## Search over thickness of a film with (0001) faces for a target mean nearest-neighbour distance of Ti (hcp)

This section finds the thickness of a film with (0001) faces giving Ti (hcp) a mean nearest-neighbour distance of 2.76 Å, within 0.01 Å, using PET-MAD-S 1.6 calculations in UPET. The data set contains runs at 4.6, 9.2, 13.7 and 18.3 Å and at no other settings.

A first calculation at 13.7 Å gives 2.79 Å. The value is above the target, and the direction of change is not yet known. A second run at 4.6 Å gives 2.69 Å.

Since the target is bracketed by 4.6 Å and 13.7 Å, 9.2 Å is tried next. It gives 2.76 Å. With 2.76 Å at 9.2 Å, the target of 2.76 Å is met after three runs.